Target: a formation energy of −0.27 eV/atom, within 0.06 eV/atom, among 9 crystals that contain boron. Candidates are run one by one with LDA in SIESTA. The table lists the mean nearest-neighbour distance of every candidate, taken from earlier calculations.

```
candidate	mean nearest-neighbour distance (Å)
ScBN2 (P-3m1)	1.8164
B2SbAs (R3m)	2.1155
B3AsN2 (C2/m)	1.5680
BS (R-3m)	1.8204
Ga5BAs6 (P3m1)	2.3451
Sc2PbB2O7 (R32)	1.5950
AlB4N5 (Cm)	1.4656
AlB2PN2 (Cm)	1.5907
GaBSbAs (R3m)	2.2194
```

The choice is guided by earlier results for crystals that contain boron: where the mean nearest-neighbour distance is larger, the formation energy is mostly higher as well.

1. For ScBN2, the first candidate, the result is −0.70 eV/atom.
2. The result falls short, so the search moves to a larger mean nearest-neighbour distance: BS (1.8204 Å) yields −0.59 eV/atom.
3. That is too low, so a crystal with a larger mean nearest-neighbour distance is next: B2SbAs, at 2.1155 Å. It gives 0.22 eV/atom.

Outcome: no match. The results and the search rule set a window for mean nearest-neighbour distance from 1.8204 Å to 2.1155 Å. No untried candidate lies in the window. The closest result was −0.59 eV/atom, for BS.